The question here is at which strain along [11-20] under uniaxial stress the uniaxial stress of Li (hcp) reaches -0.11 GPa, within 0.03 GPa. Calculations with PET-MAD-S 1.6 in UPET are used to answer it. Only the settings -2, -1, +1 and +2 % can be used for the calculations.

A first run at +2 % gives 0.35 GPa.

With the result too high, the choice of the next setting follows from the fact that more stretching needs more tensile stress. Running +1 % gives 0.18 GPa.

The straight line through the last two points crosses the target at about -0.7 %. Running at -1 %, the closest available setting, gives -0.12 GPa.

This meets the tolerance, and no further runs are needed.